Among 14 germanium-doped crystals, which one reaches a maximum gap near the Fermi level of 2.93 eV, within 0.10 eV? Calculations with PBEsol in VASP 6.6.1 go through them one at a time. Each candidate's distance to the site's neighbours is available from earlier work, summarised here:

```
candidate    crystal structure                                                               defect  mean distance to neighbours (Å)
Al4InAs2P3                Imm2                                           Ge-doped, cell of 30 atoms                           2.4192
LiNbO3                     R-3                                           Ge-doped, cell of 40 atoms                           1.9184
AlGa2InSb3P                 Pm                                           Ge-doped, cell of 32 atoms                           2.6615
Al2O3                     R-3c                                           Ge-doped, cell of 40 atoms                           2.0592
SiC                   wurtzite                                           Ge-doped, cell of 36 atoms                           2.1846
AlGa3P4                  P-42m  Ge-doped, +2.4% biaxial strain in the (001) plane, cell of 32 atoms                           2.4231
SiO2                  P4_12_12                                           Ge-doped, cell of 24 atoms                           1.7367
Al2Ga3As2P3                 Cm                                           Ge-doped, cell of 30 atoms                           2.4289
YVO4                  I4_1/amd                                           Ge-doped, cell of 36 atoms                           1.7561
Al4GaSb5                  Imm2                                           Ge-doped, cell of 30 atoms                           2.4685
ZnGa4CdO8                F-43m                                           Ge-doped, cell of 28 atoms                           1.9536
InAlN2                   I-42d  Ge-doped, +1.2% biaxial strain in the (001) plane, cell of 32 atoms                           1.9634
ZnO                zinc blende                                           Ge-doped, cell of 32 atoms                           1.9047
AlBN2                     P3m1   Ge-doped, −1% biaxial strain in the (0001) plane, cell of 36 atoms                           1.9386
```

For germanium-doped crystals, earlier data suggest the distance to the site's neighbours and the maximum gap near the Fermi level mostly move in opposite directions: a larger distance to the site's neighbours usually means a smaller maximum gap near the Fermi level. This steers the search.

1. We start with Ge-doped SiC. Its maximum gap near the Fermi level comes out at 1.51 eV.
2. That is too low, so a crystal with a smaller distance to the site's neighbours is next: Ge-doped ZnO, whose distance to the site's neighbours is 1.9047 Å. It gives 0.32 eV.
3. Against the rule of thumb, Ge-doped ZnO took the result further from the target. Clearly distance to the site's neighbours is not the whole story, and we continue. Since the value falls short, we turn to Ge-doped SiO2, with a smaller distance to the site's neighbours of 1.7367 Å. The result is 5.07 eV.
4. A linear estimate from the last two results points to a distance to the site's neighbours of about 1.8124 Å. The closest remaining candidate is Ge-doped YVO4 (1.7561 Å), which gives 2.90 eV.

This crystal meets the target, so the search is done.